Which of 13 crystals that contain antimony has a band gap of 3.79 eV, within 0.20 eV? The band gap is calculated with PBE0 in VASP 6.6.1, one candidate at a time. The crystal structures were relaxed beforehand with PBE. Known mean atomic mass of the candidates:

| candidate | structure | mean atomic mass (u) |
|---|---|---|
| Ba2LaSbO6 | Fm-3m | 63.13 |
| Al4SbAs3 | Amm2 | 56.81 |
| AlGa2Sb3 | Cm | 88.62 |
| LiNbAgSbO6 | R3 | 42.55 |
| GaInSb2 | P3m1 | 107.02 |
| Na3SbS4 | I-43m | 39.87 |
| Ba2YbSbO6 | Fm-3m | 66.55 |
| Al6SbAs2P3 | P3m1 | 43.87 |
| TaSbO5 | I4mm | 54.67 |
| AlGa2InSb4 | R3m | 96.04 |
| Al3SbAs2 | Cm | 58.76 |
| In6SbAs2P3 | P3m1 | 87.79 |
| GaAlSb2 | P3m1 | 85.06 |

Earlier results for crystals that contain antimony show that a higher mean atomic mass mostly goes with a smaller band gap. This guides the choice among the candidates.

For AlGa2Sb3, the first candidate, the band gap is 1.42 eV. This is too low, so a crystal with a lower mean atomic mass comes next: Al3SbAs2, with 58.76 u. It gives 2.07 eV. Too low, hence a lower mean atomic mass. Na3SbS4, at 39.87 u, gives 3.73 eV. This crystal meets the target 3.79 eV within the tolerance and ends the search after three runs.